# How biaxial strain in the (001) plane controls the band gap of MgPb2SeS2 (Imm2)

Goal of this search: a band gap of 0.356 eV for MgPb2SeS2 (Imm2), with a tolerance of 0.030 eV. The setting varied is biaxial strain in the (001) plane. Calculations use PBEsol in GPAW 26.7.0. Only a limited set of settings is available. It consists of -4.5, -3, -1.5 and 0 %.

Run one is at -3 %. It yields 0.164 eV. The result is too low. One run says nothing about direction. So -4.5 % is tried. The result is 0.000 eV. Next comes a linear estimate. The last two runs point to about -1.2 %. At -1.5 %, the closest setting, the result is 0.361 eV. Close enough. The target of 0.356 eV is reached, and the search ends after three runs.

Below, the same runs are shown as a table, from first to last.

```
strain (%)  band gap (eV)
-3                  0.164
-4.5                0.000
-1.5                0.361
```